The aim is to find which of 9 crystals of space group P2/c has a band gap of 3.9 eV, within 0.1 eV. The band gap is calculated with LDA in GPAW, one candidate at a time. The atomic positions and cell shapes were optimized in advance with another method, r2SCAN. The table lists each candidate together with its mean atomic mass, which is already known.

```
candidate  mean atomic mass (u)
LuTaO4                    69.99
GeSnO4                    42.56
NbInO4                    45.29
YTaO4                     55.64
VInO4                     38.29
Na3BiO4                   42.74
TaInO4                    59.96
TiTaSi4                   56.86
VGaO4                     30.78
```

For crystals of space group P2/c, earlier results show a general trend: where the mean atomic mass is higher, the band gap is mostly larger. This trend guides the choice. The calculation for VGaO4, the first candidate, gives 1.3 eV. The result lies below the target, so the search turns to YTaO4, whose mean atomic mass of 55.64 u is higher. Its calculated value is 3.9 eV. That result is within the tolerance, so this is the crystal that was sought.